Finding the strain along a shortest lattice vector under uniaxial stress for a set band gap in BiSbSe3 (single layer)

At which strain along a shortest lattice vector under uniaxial stress does the band gap of BiSbSe3 (single layer) come to 0.916 eV, within 0.002 eV? Calculations with r2SCAN+D3(BJ) in VASP 6.6.1 answer this. The calculations use crystal structures relaxed beforehand with another method, PBE. Only the settings -2, -1, 0, +1 and +2 % are available for this search.

A first run at 0 % returns 0.903 eV. That falls short of the target. To learn which way to go, a second run at +2 % follows and returns 0.791 eV. That step led away from the target, so the search turns to −1 % and obtains 0.917 eV. This lies within the tolerance, so the search stops here. Exactly 0.916 eV would follow at about −0.93 %, by interpolation between the runs.